Among 9 sulfur-doped crystals, we look for a change in volume per atom of 3.598 %, allowing 0.200 %. Candidates are calculated one after another with r2SCAN in VASP. For each candidate, the distance to the site's neighbours is already known from earlier calculations:

| candidate | crystal structure | defect | mean distance to neighbours (Å) |
|---|---|---|---|
| VC | rock salt | S-doped, cell of 32 atoms | 2.3096 |
| TiMoP2 | Imm2 | S-doped, cell of 36 atoms | 2.4898 |
| In6SbAs5 | P3m1 | S-doped, cell of 36 atoms | 2.6947 |
| YScN2 | P4/mmm | S-doped, cell of 32 atoms | 2.5412 |
| Zr3HfCN3 | R3m | S-doped, cell of 32 atoms | 2.5066 |
| CdTe | zinc blende | S-doped, cell of 32 atoms | 2.5948 |
| InTe | rock salt | S-doped, cell of 32 atoms | 2.9473 |
| CsRbIBr | P4/mmm | S-doped, cell of 32 atoms | 3.6732 |
| PdTe2 | Pa-3 | S-doped, cell of 24 atoms | 2.6533 |

We are guided by a trend from earlier results for sulfur-doped crystals: a larger distance to the site's neighbours mostly comes with a smaller change in volume per atom.

The first candidate is S-doped YScN2, with a change in volume per atom of 2.704 %. The value is too low, and S-doped VC, having a smaller distance to the site's neighbours of 2.3096 Å, is therefore examined. It gives 3.601 %. This crystal fits the search, and no further candidates need to be checked.